Screening crystals of three elements for a given formation energy

The search covers 11 crystals of three elements, with the goal of a formation energy of −1.317 eV/atom to within 0.100 eV/atom. Candidates are calculated one by one with PBE+U as implemented in VASP 6.6.1.

The table lists each candidate together with its mean atomic mass, which is already known.

| candidate | structure | mean atomic mass (u) |
|---|---|---|
| EuCo9Ge4 | I4/mcm | 69.49 |
| Gd3Ga2Co6 | Im-3m | 87.71 |
| VAg2O3 | P2_1/c | 52.45 |
| EuAl4Ni | P2_1/m | 53.10 |
| Ni3SO6 | R-3 | 30.41 |
| Mn4Sb2O9 | Pbam | 40.48 |
| Li2MnF4 | P4_322 | 20.69 |
| V3CoO7 | R-3 | 29.43 |
| Eu2ErRh | Pnma | 143.52 |
| KGd3F10 | Fm-3m | 50.06 |
| Zr2Mn2O7 | Ima2 | 36.76 |

In earlier results for crystals of three elements, those with a higher mean atomic mass mostly had a higher formation energy. The search relies on this trend when choosing candidates. Starting with Zr2Mn2O7, the search obtains a formation energy of −2.698 eV/atom. The value falls short of the target. The next choice is EuCo9Ge4, which has a higher mean atomic mass of 69.49 u, and the calculation gives −0.202 eV/atom. A straight line through the last two results places the target at a mean atomic mass of about 54.87 u. Of the remaining candidates, EuAl4Ni comes nearest, with 53.10 u, and it gives −0.417 eV/atom. The result lies above the target, so the search turns to KGd3F10, whose mean atomic mass of 50.06 u is lower. Its calculated value is −4.243 eV/atom. The result lies below the target, so the search turns to VAg2O3, whose mean atomic mass of 52.45 u is higher. Its calculated value is −1.339 eV/atom. That result is within the tolerance, so this is the crystal that was sought.